The question addressed here was at which biaxial strain in the (10-10) plane the volume per atom of WB2 (P6_3/mmc) would equal 9.02 Å³ to within 0.02 Å³. It was answered with PBE calculations in GPAW 26.7.0. The grid of settings comprised -2.4, -1.6, -0.8 and 0 % only.

A first calculation was made at 0 % and gave 9.23 Å³. The run so far had given a value that was too high. The next setting, -1.6 %, was taken on the side indicated because stretching a crystal usually gives it more volume. It yielded 9.02 Å³. The value was within the tolerance, and the search was complete after two runs.